Our task is to find the biaxial strain in the (0001) plane at which MgCdGeSnO6 (R3) has an in-plane stress of -5.1 GPa, within 1.0 GPa. Calculations with vdW-DF-cx, run in SIESTA, will answer it. The choice is restricted to -3, -1.5, +1.5 and +3 %, since these are the only settings at which a run can be made.

Starting at +3 %, we find 9.2 GPa.

So far the value is too high. Physics gives a clear hint here: more stretching needs more tensile stress. Following that hint, we move to -1.5 % and obtain -5.2 GPa. That is close enough to the target of -5.1 GPa, so we stop.